Which of these 10 crystals of space group P-31m that contain oxygen has a minimum direct gap of 3.181 eV, within 0.070 eV? We calculate the minimum direct gap one candidate at a time, using PBEsol in FLEUR MaX-R8.1. The table lists the known mean atomic mass of each candidate.

| candidate | mean atomic mass (u) |
|---|---|
| CdSb2O6 | 50.2 |
| SrSb2O6 | 47.5 |
| BaSb2O6 | 53.0 |
| Al2MoO6 | 27.3 |
| Tl2MoO6 | 66.7 |
| SrAs2O6 | 37.1 |
| SnSb2O6 | 50.9 |
| HgAs2O6 | 49.6 |
| In2MoO6 | 46.8 |
| CaSb2O6 | 42.2 |

For crystals of space group P-31m that contain oxygen, earlier results show a trend: those with a higher mean atomic mass mostly have a smaller minimum direct gap. The search uses this.

CdSb2O6 is calculated first and gives 1.877 eV.

Below target. Next candidate: CaSb2O6, whose mean atomic mass is lower at 42.2 u. Result: 3.182 eV.

This is the crystal that was looked for. The search ends after two runs.